### Search among gallium-doped crystals that contain nitrogen for a set change in volume per atom

Task: find which of 12 gallium-doped crystals that contain nitrogen has a change in volume per atom of 2.35 %, within 0.10 %. The change in volume per atom is calculated for one candidate at a time, with SevenNet-0 in SevenNet 0.13.0. Earlier calculations give the distance to the site's neighbours of each candidate:

```
candidate  crystal structure                      defect  mean distance to neighbours (Å)
SiGeN2O                   Cm  Ga-doped, cell of 30 atoms                             1.88
Ge3N4                  I-43d  Ga-doped, cell of 28 atoms                             1.93
Si3Ge3N8                  R3  Ga-doped, cell of 28 atoms                             1.95
Zr2AlN              P6_3/mmc  Ga-doped, cell of 32 atoms                             3.13
Si2GeN4               P2_1/m  Ga-doped, cell of 28 atoms                             1.89
ZnSiN2                 I-42d  Ga-doped, cell of 40 atoms                             2.02
Si2N2O                Cmc2_1  Ga-doped, cell of 30 atoms                             1.88
ScInN2                  R-3m  Ga-doped, cell of 32 atoms                             2.26
Si3N4                  I-43d  Ga-doped, cell of 28 atoms                             1.92
Mg3MoN4               Pmn2_1  Ga-doped, cell of 32 atoms                             2.00
Mg2AlIN2               I-4m2  Ga-doped, cell of 30 atoms                             2.02
ScN                rock salt  Ga-doped, cell of 32 atoms                             2.24
```

For gallium-doped crystals that contain nitrogen, earlier results show a trend: those with a larger distance to the site's neighbours mostly have a smaller change in volume per atom. The search uses this. Run 1 is Ga-doped Zr2AlN. The change in volume per atom comes out at -0.11 %. The value falls short. A crystal with a smaller distance to the site's neighbours should help. Ga-doped ScInN2, at 2.26 Å, gives -1.52 %. For Ga-doped ScInN2 the result moved away from the target. The distance to the site's neighbours is a rough guide only. We continue. As the value falls short of the target, the next candidate is chosen with a smaller distance to the site's neighbours. This is Ga-doped SiGeN2O (1.88 Å), which yields 3.28 %. The last two results, on a straight line, point to a distance to the site's neighbours of about 1.95 Å. Ga-doped Si3Ge3N8 (1.95 Å) is nearest and gives 2.37 %. This crystal fits the target 2.35 %. The search ends here, after four runs.